An elastic constant C11 of 217.98 GPa, with a tolerance of 20.00 GPa, is to be found among 10 crystals of space group P6_3/mmc. Each candidate is calculated separately with PET-MAD-S 1.6 in UPET.

Earlier calculations provide mean nearest-neighbour distance for all candidates, as summarised below.

```
candidate	mean nearest-neighbour distance (Å)
Ti4SiC3	2.19
GaHgO2	2.08
Li9Ge4	2.58
GaInO3	1.99
WMoN2	2.16
MoB2	1.94
NaSiPb	3.02
IrRuGe	2.54
Ti3SiB2	2.30
Zr2SN2	2.28
```

Among crystals of space group P6_3/mmc, elastic constant C11 mostly falls as mean nearest-neighbour distance rises according to earlier results. This trend was used to pick the next candidate.

The search begins with NaSiPb. Its elastic constant C11 comes out as 54.61 GPa. The value is too low. A candidate with a smaller mean nearest-neighbour distance, Li9Ge4 at 2.58 Å, was calculated next and yields 69.88 GPa. As the result is below the target, Zr2SN2 was chosen next for its smaller mean nearest-neighbour distance (2.28 Å). This gives 253.02 GPa. A straight line through the last two results puts the target at a mean nearest-neighbour distance of about 2.34 Å. Of the remaining candidates, Ti3SiB2 comes nearest (2.30 Å), and it gives 206.47 GPa. This crystal is thus the one that was sought, found after four runs.